We look among 9 films with (100) faces that contain phosphorus for one with an ionisation energy of 5.472 eV, within 0.100 eV. Each candidate is calculated separately with r2SCAN in the unnamed code. Earlier calculations give the band gap of each candidate, as listed in the table below.

```
candidate       crystal structure   film  band gap (eV)
ThAgPO(100)                P4/nmm  7.9 Å          0.302
Al3In2P5(100)                Imm2  8.0 Å          1.881
ScPO4(100)                    I-4  5.7 Å          5.409
Ba2Sr2P2O(100)             I4/mmm  9.6 Å          0.939
BaCdPF(100)                P4/nmm  8.7 Å          1.448
Ga3As2P(100)                I-4m2  4.0 Å          1.888
ZnP2(100)                  Pna2_1  9.2 Å          1.548
AlGa4P5(100)                 Imm2  5.8 Å          0.735
Al5As2P3(100)                Imm2  7.9 Å          1.707
```

Among films with (100) faces that contain phosphorus, a larger band gap has so far mostly gone with a higher ionisation energy. This guides the choice of the next candidate. The first candidate is Ba2Sr2P2O(100), and its ionisation energy comes out as 2.265 eV. With the value too low, the next choice is ScPO4(100), which has a larger band gap of 5.409 eV and gives 8.069 eV. That is too high, so the next candidate has a smaller band gap: Ga3As2P(100), with 1.888 eV. It gives 5.479 eV. This is the crystal that meets the target of 5.472 eV, so the search is complete.